I searched 11 crystals with the antifluorite structure for one with a maximum zone-centre phonon frequency without LO shift of 137 cm⁻¹, allowing 8 cm⁻¹ either way. The maximum zone-centre phonon frequency without LO shift of each candidate came from a separate LDA calculation in SIESTA 5.4.2. The table below lists the volume per atom for each candidate, as known from earlier calculations.

| candidate | volume per atom (Å³) |
|---|---|
| Cu2O | 10.4 |
| Mg2Pd | 19.8 |
| In2Cd | 25.5 |
| Zn2Si | 15.8 |
| Li2O | 7.7 |
| Pt2Si | 15.0 |
| Al2Pt | 16.9 |
| Al2Cu | 15.4 |
| Na2O | 13.3 |
| Al2Co | 14.3 |
| In2Pd | 20.9 |

Among crystals with the antifluorite structure, a larger volume per atom has mostly gone with a lower maximum zone-centre phonon frequency without LO shift in earlier results. I used that to guide the choice. For the first run I took Zn2Si, and the result is 269 cm⁻¹. That is too high, so the next candidate should have a larger volume per atom: In2Pd, with a volume per atom of 20.9 Å³. It gives 159 cm⁻¹. The value is too high. Going to a larger volume per atom leads to In2Cd at 25.5 Å³, which gives 130 cm⁻¹. This is close enough to the target of 137 cm⁻¹, so the search ends here, after three runs.